Goal: find the biaxial strain in the (0001) plane that gives RuBr3 (P6_3/mcm) an in-plane stress of -1.1 GPa, to within 0.1 GPa. Method: PBE+D3(BJ) in GPAW 26.7.0. The available settings are -2.4, -1.2, +1.2 and +2.4 %. No other values can be run.

At +2.4 %, the first run gives 0.6 GPa.
We try +1.2 % next, because the value is too high and more stretching needs more tensile stress. The run gives 0.4 GPa.
The last step went the right way, but not far enough. So we go further, to -1.2 %. This gives -0.4 GPa.
A straight line through the last two runs reaches the target at about -3.3 %. The nearest available setting is -2.4 %. It gives -1.0 GPa.
The result lies within the tolerance, so the search is over.